**Finding the share of Ni replaced by In that gives NiBr2 (R-3m) the wanted maximum gap near the Fermi level**

At which share of Ni replaced by In does the maximum gap near the Fermi level of NiBr2 (R-3m) reach 0.72 eV, within 0.01 eV? I answer this question with vdW-DF calculations in SIESTA 5.4.2. Before these calculations, I relaxed the crystal structures with PBE+D3(BJ). I can only run the calculation at the following settings: 0, 8.33, 14.29 and 25 %.

My first run is at 14.29 %. The result is 0.81 eV. The value is too high. With only one run I cannot tell in which direction to move, so I try 0 % next and obtain 0.63 eV. From the last two runs, a straight line suggests about 7.1 %. I take 8.33 %, the nearest available setting, which gives 0.72 eV. That is close enough to the target of 0.72 eV, and I stop after three runs.